In this exercise, the transverse speed of sound of 11 crystals of space group P-43m is calculated candidate by candidate with PET-OMAD-S in UPET 0.3.1, until one is found at 4.5 km/s within 0.1 km/s. Each candidate's mean atomic mass is known already, and the table below lists it.

```
candidate,mean atomic mass (u)
In4Sb3As,112.44
Si3C5,18.04
Be4SeS3,26.40
Cd4Se3S,89.83
In7CuAu4,137.93
Al3Ga5Au4,101.45
NbCu3S4,51.47
ZrHf3Ni4Sn4,111.36
Li4Al4SiGe3,31.81
Ge5Sn3,89.91
Li4Zn3CdAs4,53.00
```

For crystals of space group P-43m, earlier results indicate that the transverse speed of sound is mostly lower where the mean atomic mass is higher. The choice of candidate is guided accordingly.

The search starts at Li4Zn3CdAs4, whose calculated transverse speed of sound is 2.8 km/s. Too low a value calls for a lower mean atomic mass. The next candidate is Be4SeS3, at 26.40 u, and it yields 4.5 km/s. This meets the requirement, and the search is complete after two runs.